Fermi velocity across crystals of space group R-3m that contain carbon

I used r2SCAN in VASP 6.6.1 to find which of 12 crystals of space group R-3m that contain carbon reaches a Fermi velocity of 5.949 ×10⁵ m/s. The tolerance was 0.100 ×10⁵ m/s, and each run covered one candidate. I took structures that had already been relaxed with PBE. The mean atomic mass is already known for each candidate. Here it is:

| candidate | mean atomic mass (u) |
|---|---|
| TaMoC2 | 75 |
| Hf2CN | 96 |
| Hf2SiC | 99 |
| CrMoC2 | 43 |
| ZrWC2 | 75 |
| TiMoC2 | 42 |
| HfNbC2 | 74 |
| NbCrC2 | 42 |
| ZrMoC2 | 53 |
| TaNbC2 | 74 |
| TiWC2 | 64 |
| ZrVC2 | 42 |

For crystals of space group R-3m that contain carbon, earlier results link the two properties. Those with a higher mean atomic mass mostly have a higher Fermi velocity. I picked candidates on that basis.

The first candidate is TiMoC2. Its Fermi velocity comes out as 5.378 ×10⁵ m/s.

The value is too low. Next came ZrMoC2, with a higher mean atomic mass of 53 u. That gives 5.167 ×10⁵ m/s.

The rule of thumb doesn't hold for ZrMoC2. Its result moved away from the target, so mean atomic mass is not the whole story. As the value is too low, TiWC2 is calculated next, its mean atomic mass being higher at 64 u. The result is 6.019 ×10⁵ m/s.

With 6.019 ×10⁵ m/s, TiWC2 is within the tolerance. The search ended after three runs.